From 9 crystals that contain bismuth, a crystal with a band gap of 0.56 eV, within 0.09 eV, is to be found. Candidates are calculated singly with G0W0@PBE in VASP. Relaxation of the crystal structures had been carried out with PBE in advance. The candidates are listed with their known mean atomic mass.

```
candidate,structure,mean atomic mass (u)
NaHf2BiO6,P4mm,68.49
Sc2AlBiO6,R-3,42.19
CsBiF6,R-3,56.98
LiBiSe2,P4mm,93.47
YBi2ClO4,P4/mmm,75.79
Sc2AlBiO6,R3,42.19
NaBiSeS,R3m,85.75
NaNbBi2O6,P4mm,62.98
TiWBi2O8,C2,64.80
```

The choice is guided by a trend seen in earlier results for crystals that contain bismuth: as the mean atomic mass rises, the band gap mostly falls.

The first candidate is TiWBi2O8, with a band gap of 3.00 eV.

This is too high, so a crystal with a higher mean atomic mass is taken next: LiBiSe2, with 93.47 u. It gives 0.57 eV.

This crystal is therefore the one that was sought, and the search ends.